The task is to find the strain along [001] under uniaxial stress at which BP (zinc blende) has a mean nearest-neighbour distance of 1.9667 Å, within 0.0007 Å. I use PBEsol in VASP 6.6.1 for the calculations. You can choose among 0, +0.8, +1.6 and +2.4 %, since these are the settings at which runs can be done.

At 0 %, the first result is 1.9577 Å. With the value too low, I look at what we know: stretching a crystal usually moves its atoms apart. This points me to +0.8 %, and that run gives 1.9610 Å. The linear estimate from the last two runs is about +2.18 %. I use +2.4 %, the nearest available setting, which gives 1.9681 Å. The target lies between the results at +0.8 % and +2.4 %, so I try +1.6 %, which lies between them. It gives 1.9645 Å. Neither +1.6 % nor +2.4 % gives a result within the tolerance, although they are neighbours and 1.9667 Å lies between their results. There is no setting in between to try. The closest is +2.4 %, at 1.9681 Å, and a straight line between the two results suggests about +2.09 %.